The goal is a transverse strain of 0.6 % for GaCuSe2 (I-42d), with a tolerance of 0.1 %. We vary the strain along [100] under uniaxial stress and calculate each case with r2SCAN in the unnamed plane-wave code. The available settings are limited to -1.6, -0.8, +0.8 and +1.6 %. Other settings cannot be computed.

The first run, at −0.8 %, gives 0.3 %. Here the result is too low. Since a crystal that is stretched in one direction usually shrinks across it, we can tell where to look rather than guess. The next run uses −1.6 %, and it yields 0.6 %. That value is near enough to the target, so we stop after two runs.